At which biaxial strain in the (0001) plane does the in-plane stress of MgSe (wurtzite) reach 1.508 GPa, within 0.200 GPa? Calculations with PET-OMat-S+D3(BJ) in UPET 0.3.1 answer this. The choice is limited to -2, -1, +1 and +2 %, since runs are possible only there.

The first result, at -2 %, is -1.585 GPa. -1 % comes next and gives -0.777 GPa. It was chosen because the value so far is too low and more stretching needs more tensile stress.

A straight line through the last two runs reaches the target at about +1.8 %. The nearest available setting, +2 %, gives 1.444 GPa. That is close enough to 1.508 GPa. The search needed three runs in all.